At which strain along [001] under uniaxial stress does the uniaxial stress of Ti5C2N3 (I4/mmm) come to -11.981 GPa, give or take 2.000 GPa? We answer this with PBE runs in VASP 6.6.1. The available settings are limited to -3, -1.5, +1.5 and +3 %, and the answer must be sought among these.

At +3 % the first run comes out at 12.939 GPa.

With the value too high and knowing that more stretching needs more tensile stress, we step over to +1.5 %. That run gives 7.044 GPa.

A straight line through the last two runs hits the target at about -3.3 %. The nearest available setting is -3 %, which gives -17.956 GPa.

Drawing a straight line through the last two points puts the target near -1.9 %. So next is -1.5 %: -8.280 GPa.

Between -3 % and -1.5 %, which sit next to each other among the available settings, the result passes through -11.981 GPa, but neither run lands within the tolerance. We keep -1.5 % as the closest, at -8.280 GPa. Drawing a straight line between the two gives about -2.1 % for the target.

The table below collects the runs above, oldest first.

```
strain (%)  uniaxial stress (GPa)
3                          12.939
1.5                         7.044
-3                        -17.956
-1.5                       -8.280
```